### A crystal with a chosen change in volume per atom among magnesium-doped crystals that contain sulfur

Here is how I searched the 11 magnesium-doped crystals that contain sulfur for one with a change in volume per atom of −5.94 %, to within 0.20 %. Each change in volume per atom was calculated separately with PET-OMat-S in UPET 0.3.1.

Earlier calculations give the distance to the site's neighbours for every candidate, and I have collected these in the following table.

```
candidate  crystal structure                      defect  mean distance to neighbours (Å)
Ni3S4                  Fd-3m  Mg-doped, cell of 28 atoms                             2.46
NaNbS2              P6_3/mmc  Mg-doped, cell of 32 atoms                             2.69
Zn2SeS                  P3m1  Mg-doped, cell of 32 atoms                             2.49
ZnCd2S3                 P3m1  Mg-doped, cell of 24 atoms                             2.46
Co3S4                  Fd-3m  Mg-doped, cell of 28 atoms                             2.48
K2SnAs2S6                P-3  Mg-doped, cell of 33 atoms                             2.48
Na2Cd3S4               P-43m  Mg-doped, cell of 36 atoms                             2.52
Al2Hg3S6                  R3  Mg-doped, cell of 33 atoms                             2.50
Co2NiS4             I4_1/amd  Mg-doped, cell of 28 atoms                             2.48
NaYS2                   R-3m  Mg-doped, cell of 28 atoms                             2.72
Li3SbS3                  R-3  Mg-doped, cell of 28 atoms                             2.65
```

In earlier results for magnesium-doped crystals that contain sulfur, the ones with a larger distance to the site's neighbours mostly have a smaller change in volume per atom, so I picked candidates with that in mind.

To begin with I took Mg-doped ZnCd2S3, which gave −1.09 %.

Being too high, the result pointed to a crystal with a larger distance to the site's neighbours. That was Mg-doped Li3SbS3, at 2.65 Å, with a result of −5.87 %.

That makes this crystal the one being looked for, and the search stops here.